I sought the strain along [0001] under uniaxial stress at which the transverse strain of Nb4InC3 (P6_3/mmc) comes to −0.34 % with a tolerance of 0.04 %, running PBEsol calculations in VASP at several settings. The available data are limited to the settings -1.6, -0.8, +0.8 and +1.6 %.

A first calculation at +0.8 % yields −0.17 %. The value so far is too high. Since a crystal that is stretched in one direction usually shrinks across it, I move to +1.6 %, which gives −0.34 %. This meets the target of −0.34 % within the tolerance, which concludes the search.